# Finding the thickness of a film with (001) faces that gives Ag (fcc) the wanted mean nearest-neighbour distance

At which thickness of a film with (001) faces does the mean nearest-neighbour distance of Ag (fcc) reach 2.851 Å, within 0.001 Å? To answer this I ran calculations with MEAM in LAMMPS. The calculations can only be carried out at 6.1, 10.1, 14.2 and 18.2 Å, so the answer is limited to these settings.

The calculation at 10.1 Å, the first of the series, gave 2.840 Å.

This value is too low. As one run does not show which way to go, I tried 14.2 Å next, which gave 2.851 Å. With this result the target is met within the tolerance, after two runs.